# Finding the right biaxial strain in the (001) plane for the volume per atom of AlIn3As4 (Cm)

At what biaxial strain in the (001) plane does the volume per atom of AlIn3As4 (Cm) reach 26.65 Å³, within 0.02 Å³? Calculations with PET-OMAD-S in UPET answer the question. Runs were possible at a fixed set of values, namely -1.5, -1, -0.5 and 0 %.

The first run, at 0 %, gives 26.80 Å³. So far the value is too high. Physics tells us that stretching a crystal usually gives it more volume. That points the search toward −1 %. The run there gives 26.52 Å³. By a linear estimate, the target lies near −0.54 %. The next run uses the closest setting, −0.5 %. It returns 26.66 Å³. It lies within the tolerance of the target. No further run is needed.

For reference, the following table collects each run from the text in its original order.

```
strain (%)	volume per atom (Å³)
0	26.80
-1	26.52
-0.5	26.66
```